At which biaxial strain in the (0001) plane does the mean nearest-neighbour distance of MgZnPI (P3m1) come to 2.4539 Å, within 0.0020 Å? I answered this with PBEsol calculations in VASP. Runs can be done at -0.8, 0, +0.8 and +1.6 % and at no other setting.

At 0 %, the first run gave 2.4413 Å. The current value is too low. Stretching a crystal usually moves its atoms apart, so I chose +1.6 % as the next setting. It gave 2.4571 Å. The runs at 0 % and +1.6 % bracket the target. I tried +0.8 %, in between, and got 2.4493 Å. This search ended without a match. +0.8 % and +1.6 % are next to each other among the available settings, and their results enclose 2.4539 Å, yet both fall outside the tolerance. I record +1.6 % as the closest, with 2.4571 Å. Interpolating linearly between them puts the target at about +1.27 %.

The runs described above appear in the table below, earliest first.

| strain (%) | mean nearest-neighbour distance (Å) |
|---|---|
| 0 | 2.4413 |
| 1.6 | 2.4571 |
| 0.8 | 2.4493 |